For LiBC (P6_3/mmc), we look for the pressure that brings the density to 2.228 g/cm³, within 0.010 g/cm³. Each setting is calculated with PBE+D3, using SIESTA. Possible runs are restricted to the settings 0, 3, 6 and 12 GPa.

A first calculation at 0 GPa gives 2.170 g/cm³. The value so far is too low. Since pressure raises the density, the next setting should lie on the side that corrects this, so the next run uses 3 GPa. It gives 2.226 g/cm³. This is within the tolerance, so the search stops here.